A density of 8.479 g/cm³, within 0.400 g/cm³, is the target for a search among 14 crystals of space group Cmmm. Each candidate is calculated in turn with LDA in SIESTA.

The table below lists the known mean atomic mass of each candidate.

```
candidate  mean atomic mass (u)
NbSb2O7F                  42.49
TiNbSi2                   49.24
CoNiPt2                  126.95
Ru3O8                     39.20
AlW                      105.41
Hf3TiO8                   59.28
Hf3TiS8                   69.98
Hf3TiSe8                 101.26
Zr3HfS4O4                 53.70
MgCdF4                    35.45
MnW                      119.39
ZrAlInNi2                 70.08
CaZn3Cu2                  60.55
AlCuH4                    15.76
```

A trend is known from earlier results for crystals of space group Cmmm: a higher mean atomic mass mostly goes with a higher density. It is applied here to guide the choice.

Calculation of the first candidate, TiNbSi2, yields 5.580 g/cm³.

A higher mean atomic mass is sought because the last value is too low. The candidate ZrAlInNi2 (70.08 u) is taken and gives 7.603 g/cm³.

As the last value lies below the target, Hf3TiSe8, with a higher mean atomic mass of 101.26 u, follows. It yields 7.776 g/cm³.

With the result too low, AlW is calculated next, as its mean atomic mass of 105.41 u is higher. The value obtained is 11.832 g/cm³.

From the results so far and the rule guiding the search, a mean atomic mass between 101.26 u and 105.41 u is indicated for the wanted crystal. No untried candidate falls in this range, and the search is ended after four runs. The closest result was obtained for Hf3TiSe8, with 7.776 g/cm³.